Screening crystals of space group C2/m that contain nitrogen by density of states near the Fermi level

Using PBEsol in FLEUR MaX-R8.1, I calculate the density of states near the Fermi level of one candidate at a time until one of 8 crystals of space group C2/m that contain nitrogen reaches 0.419 states/eV per atom, within 0.004 states/eV per atom. The crystal structures used here had already been relaxed with r2SCAN. I do not need to calculate the mean atomic mass. It is known for all candidates and listed here.

| candidate | mean atomic mass (u) |
|---|---|
| ZrTi3N4 | 36.36 |
| Zr2HfTiN4 | 58.10 |
| Hf3Nb2N5 | 79.13 |
| TaNb4N5 | 62.26 |
| ZrHf3N4 | 85.34 |
| ZrRu3N4 | 56.31 |
| ZrTiN2 | 41.78 |
| Ta2Nb3N5 | 71.07 |

Within crystals of space group C2/m that contain nitrogen, the earlier data show that a higher mean atomic mass usually means a lower density of states near the Fermi level. This guides which crystal I look at next. I start with ZrTiN2, whose density of states near the Fermi level comes out as 0.408 states/eV per atom. To bring the value up, I go to a crystal with a lower mean atomic mass: ZrTi3N4 (36.36 u). It gives 0.417 states/eV per atom. That matches the target of 0.419 states/eV per atom, and I stop after two runs.